Search for a chosen maximum zone-centre phonon frequency without LO shift among crystals of space group Cm that contain selenium

Calculations with PBEsol in GPAW search 8 crystals of space group Cm that contain selenium for a maximum zone-centre phonon frequency without LO shift of 400 cm⁻¹, within 9 cm⁻¹. One candidate is calculated at a time. The table lists the candidates with their mean nearest-neighbour distance. The values come from earlier calculations.

```
candidate,mean nearest-neighbour distance (Å)
AlGaSe3,2.446
MgCd2HgSe4,2.607
Cd5HgTe3Se3,2.675
Au2GeSe3,2.477
LiBSe2,2.076
Ge4TeSeS2,2.577
Ge4Te2SeS,2.647
GeSnTeSe,2.828
```

The search was guided by earlier results for crystals of space group Cm that contain selenium. In these, the maximum zone-centre phonon frequency without LO shift is mostly lower where the mean nearest-neighbour distance is larger. The search starts with Ge4Te2SeS. The result is 237 cm⁻¹. The result is below the target. So the next candidate has a smaller mean nearest-neighbour distance: Au2GeSe3, at 2.477 Å. It gives 244 cm⁻¹. This is too low. A crystal with a smaller mean nearest-neighbour distance is next. This is AlGaSe3, with a mean nearest-neighbour distance of 2.446 Å. It gives 394 cm⁻¹. This crystal is therefore the one sought.